# Which crystal to pick among crystals of space group P3m1 for a target elastic constant C12

Which of 10 crystals of space group P3m1 has an elastic constant C12 of 107.32 GPa, within 3.00 GPa? The elastic constant C12 was calculated with PET-OMat-S in UPET 0.3.1, one candidate at a time. For reference, here is the volume per atom of every candidate, taken from previous calculations.

| candidate | volume per atom (Å³) |
|---|---|
| CrWP2 | 13.552 |
| CdGeBiN | 24.273 |
| CoNiPCl | 15.611 |
| Cu7SiGe | 12.351 |
| TiSi4C5 | 11.058 |
| Mg2Zn4SeS5 | 21.732 |
| V3WSi2C2 | 11.772 |
| KNaNbSe2 | 27.380 |
| AlGeP | 21.855 |
| Hf2CrCN2 | 10.966 |

Earlier results for crystals of space group P3m1 show that those with a larger volume per atom mostly have a lower elastic constant C12. This guides the choice of the next candidate.

Starting with KNaNbSe2, the calculated elastic constant C12 is 18.04 GPa.

Since the value is too low, the next candidate should have a smaller volume per atom. That is CoNiPCl, at 15.611 Å³, and it yields 41.04 GPa.

Too low, so we looked for a smaller volume per atom. The choice is Hf2CrCN2, whose volume per atom is 10.966 Å³, and the result is 154.63 GPa.

A straight line through the last two results puts the target at a volume per atom of about 12.901 Å³. Of the crystals left, Cu7SiGe comes nearest (12.351 Å³), and it gives 106.68 GPa.

So this is the crystal we were after, and no further candidates need checking.